The question addressed here is what pressure gives GaInSbP (P3m1) a lattice parameter a of 4.192 Å, to within 0.006 Å. Each step is a calculation with PBEsol, carried out in VASP 6.6.1. The available settings are limited to 0, 1.5, 3 and 6 GPa.

Run 1 is at 0 GPa and gives 4.225 Å.

The value so far is too high. Since pressure usually shortens the lattice parameters, the next run used 1.5 GPa, which gave 4.190 Å.

The result falls within the tolerance, which completes the search.